Calculations with PBEsol in GPAW were used to establish the pressure at which LiMgAs (half-Heusler) attained a volume per atom of 15.221 Å³, with a tolerance of 0.200 Å³. The grid of settings comprised 0, 5, 10 and 20 GPa only.

Starting at 0 GPa, we obtained 19.507 Å³. The result was too high. It is known that pressure lowers the volume per atom. The search therefore moved to 10 GPa, and this run gave 16.773 Å³. From the last two points, a linear estimate put the target at roughly 15.7 GPa. The closest setting, 20 GPa, was used next and gave 15.208 Å³. This lay close enough to the target of 15.221 Å³, and the search stopped after three runs.